On locating a prescribed band gap among crystals that contain sulfur

One of 12 crystals that contain sulfur with a band gap of 3.332 eV, within a tolerance of 0.100 eV, is sought. The candidates are calculated in turn with HSE06@PBE, using GPAW 26.7.0. Prior to these calculations, the structures had been relaxed with r2SCAN.

The table below lists the known mean atomic mass of each candidate.

```
candidate	structure	mean atomic mass (u)
AlGaS3	Cc	38.58
Mg2Zn2Te3S	Pmm2	74.28
ZnHgSeS	P3m1	94.25
Cd4TeSe2S	Pm	95.91
Mg3Zn3TeS5	P3m1	46.41
CsLi3S2	P-3m1	36.31
ZnCd2SeS2	I-4m2	72.22
CdPbS2	P3m1	95.93
LaLuS3	C2/m	82.01
CdPbSeS	P3m1	107.66
SrS	rock salt	59.84
Pb8Se5S3	Pmm2	134.29
```

For crystals that contain sulfur, a higher mean atomic mass has mostly been found to go with a smaller band gap in earlier results, and the choice of the next candidate is guided accordingly.

The search begins with LaLuS3, and its band gap is found to be 2.923 eV.

To raise the result, a crystal with a lower mean atomic mass is required, and ZnCd2SeS2, with 72.22 u, is selected. It gives 1.902 eV.

For ZnCd2SeS2, the result departs from the target instead of approaching it. The mean atomic mass therefore cannot be the sole guide, and the search goes on. A crystal with a lower mean atomic mass is needed because the last value is too low. The choice falls on CsLi3S2 (mean atomic mass 36.31 u), which gives 3.577 eV.

A straight line through the last two points meets the target at a mean atomic mass of about 41.56 u. The candidate nearest to this among those left is AlGaS3 (38.58 u), which gives 3.337 eV.

This crystal meets the target of 3.332 eV within the tolerance and is thus the one that was sought. The search required four runs.